A target density of states near the Fermi level among films that contain tantalum

The task is to pick, from 12 films that contain tantalum, one with a density of states near the Fermi level of 0.61 states/eV per atom, allowing 0.02 states/eV per atom either way. The density of states near the Fermi level of each candidate is calculated with PBE in VASP, one at a time. Earlier calculations already give the mean nearest-neighbour distance of each candidate, as listed in the following table.

```
candidate        crystal structure                     film  mean nearest-neighbour distance (Å)
TiTaNb2Tc4(110)                  –   9 Å, Ti at the surface                               2.6517
ZrTa2Si6(001)                 C222                   20.1 Å                               2.6046
TaAlW2(010)                      –   9 Å, Al at the surface                               2.6928
TiTa2Mo3(100)                    –  10 Å, Ti at the surface                               2.6950
TiTaC2(110)                 P4/mmm                   11.0 Å                               2.1321
Ta2Nb3N5(010)                 Amm2                   22.2 Å                               2.1989
TaNi3(100)                    Pmmn                   10.6 Å                               2.5163
TaCoSb(110)           half-Heusler                    6.3 Å                               2.5198
Ta2Si(101)                  I4/mcm                    7.9 Å                               2.5854
ZrTiTa2Si4(100)                  –   7 Å, Zr at the surface                               2.6067
TaCu(10-10)                   R-3m                    6.5 Å                               2.6080
TaNb2C3(001)                  Immm                    9.5 Å                               2.1685
```

Our choice was guided by earlier results for films that contain tantalum, which show that those with a larger mean nearest-neighbour distance mostly also have a higher density of states near the Fermi level. We start with TaNb2C3(001). Its density of states near the Fermi level is 0.38 states/eV per atom. That lies below the target, so we move to Ta2Nb3N5(010), which has a larger mean nearest-neighbour distance of 2.1989 Å. The calculation gives 0.26 states/eV per atom. With Ta2Nb3N5(010), the value went the wrong way, contrary to what the rule of thumb suggests. Evidently the mean nearest-neighbour distance alone does not decide the outcome. We carry on. We need to bring the value up, so the next crystal should have a larger mean nearest-neighbour distance. We pick TaNi3(100) (2.5163 Å) and get 0.60 states/eV per atom. With this result the crystal meets the requirement, and the search stops.